**Matching a wanted volume per atom within crystals of space group P4/mmm: a computational search**

This search covers 10 crystals of space group P4/mmm and targets a volume per atom of 47.543 Å³ within 1.000 Å³. The volume per atom is calculated for each candidate in turn, with PET-OMat-S in UPET 0.3.1. Each candidate's mean atomic mass is already available, as shown below.

| candidate | mean atomic mass (u) |
|---|---|
| La2AlCoO6 | 45.97 |
| Sr2CrCuO4 | 44.35 |
| MnAl2W | 73.19 |
| NiSnPF | 56.84 |
| Cs2HgPbBr6 | 115.30 |
| AlCo2W | 82.17 |
| Cs2LuAuI6 | 139.92 |
| Ca2SnPI3 | 87.22 |
| Fe2Co5Ni2Si | 55.18 |
| SrMgCl4 | 42.29 |

Since earlier results for crystals of space group P4/mmm mostly pair a higher mean atomic mass with a larger volume per atom, we choose candidates accordingly. We start with Sr2CrCuO4, which gives 13.996 Å³. The result is below the target. Next is Cs2HgPbBr6, with a higher mean atomic mass of 115.30 u, giving 40.058 Å³. By a linear estimate the target lies at a mean atomic mass of about 135.68 u. Cs2LuAuI6 (139.92 u) is the nearest candidate left and gives 46.889 Å³. That matches the target of 47.543 Å³, so this is the crystal sought.